Identification of a crystal with a target maximum zone-centre phonon frequency without LO shift among crystals of space group C2/m

A crystal with a maximum zone-centre phonon frequency without LO shift of 635 cm⁻¹, within 20 cm⁻¹, was searched for among 10 crystals of space group C2/m. To this end, the maximum zone-centre phonon frequency without LO shift was computed with UPET, using PET-OMat-S, for one candidate at a time. Below, the mean nearest-neighbour distance known from earlier calculations is tabulated for each of the candidates.

\begin{tabular}{lr}
\hline
candidate & mean nearest-neighbour distance (Å) \\
\hline
NiCu6 & 2.52 \\
TaMo3N2 & 2.12 \\
Cd4Te2SeS & 2.87 \\
Al5Cu4Pt & 2.48 \\
In2Ag2Au3Bi3 & 2.87 \\
LuScFe4O8 & 1.99 \\
Sc3AlN4 & 2.18 \\
Y3Sc4N7 & 2.30 \\
CoIr2Ru3 & 2.63 \\
Na2TaNbP4 & 2.63 \\
\hline
\end{tabular}

For crystals of space group C2/m, earlier results indicate that the maximum zone-centre phonon frequency without LO shift is mostly lower when the mean nearest-neighbour distance is larger. This relation was applied in selecting the candidates.

1. The search was started with CoIr2Ru3, giving 224 cm⁻¹.
2. Since the value fell short of the target, LuScFe4O8, with a smaller mean nearest-neighbour distance of 1.99 Å, was calculated next, yielding 643 cm⁻¹.

This crystal is therefore the one that was sought, and the search was ended.